Adjusting the minimum direct gap of AlGaIn2O6 (P-6m2) by strain along [0001] under uniaxial stress

For AlGaIn2O6 (P-6m2), the task is to locate the strain along [0001] under uniaxial stress that gives a minimum direct gap of 2.07 eV, with a tolerance of 0.01 eV. The runs are done with optB88-vdW in SIESTA. The crystal structures used here had been relaxed beforehand with PBEsol. The calculations can only be run at the following settings: 0, +0.8, +1.6 and +2.4 %.

The search begins at 0 %, where the value is 2.13 eV. Since the first run, made at the end of the range, gave a value that was too high, every setting that could lower it lies on the same side. We take +0.8 % next and find 2.10 eV.

From a straight line through the two latest points, the target should lie near +1.60 %. The closest setting available, +1.6 %, yields 2.07 eV. This result is close enough to the target of 2.07 eV, and the search stops after three runs.